## Finding the share of Se replaced by S that gives HgSe (zinc blende) a target Poisson's ratio

Using PET-MAD-S 1.6 as run in UPET, calculations are performed for HgSe (zinc blende) at several values of the share of Se replaced by S until its Poisson's ratio lies within 0.001 of 0.378. Runs can be carried out only at 0, 25, 50, 75 and 100 %, so the answer has to be found among these settings.

At 0 %, the first run gives a value of 0.374. The search began at one of the two extreme settings, and the value obtained there was too low. This leaves only the settings on a single side as options, and 25 % was run next. It gave 0.375. Drawing a straight line through the last two runs places the target near 100 %. The closest setting that can be used is 100 %, and there the result is 0.399.

The target lies between the results at 25 % and 100 %, so the next run is made at 75 %, between the two. It gives 0.388. By a linear estimate from the two most recent runs, the target lies at about 52 %. The calculation at the nearest available setting, 50 %, gives 0.378. With this result the target of 0.378 is met within the tolerance, and the search ends.